We look for a crystal with a formation energy of -0.42 eV/atom within 0.07 eV/atom among 13 crystals of four elements. Each candidate gets its own LDA calculation in SIESTA.

Earlier calculations give the mean nearest-neighbour distance of each candidate, as the following table lists.

```
candidate   structure  mean nearest-neighbour distance (Å)
TiAg4Se2S2       Fmm2                                2.401
AlSiPS           P3m1                                2.287
MgCu2SiS4       I-42m                                2.214
AgAu2PSe4       I-42m                                2.404
SnBiSbTe4         R3m                                3.075
NbVCO             R3m                                2.077
MgCrPCl           R3m                                2.479
Al3AsPN          P3m1                                2.150
BaSrPb2O6        P4mm                                2.234
NbMo3Se5S3         Pm                                2.451
Mg2AlGa3O8       R-3m                                1.943
TiRuCN            R3m                                2.012
MgCdHgTe3        P3m1                                2.780
```

Earlier results on crystals of four elements guide the search. In that group, crystals whose mean nearest-neighbour distance is larger mostly have a higher formation energy.

1. The first candidate is BaSrPb2O6, and its formation energy comes out as -2.00 eV/atom.
2. Since the value is too low, we choose MgCdHgTe3, with a larger mean nearest-neighbour distance of 2.780 Å, and obtain -0.41 eV/atom.

The result satisfies the target -0.42 eV/atom, so the search ends here. It takes two runs.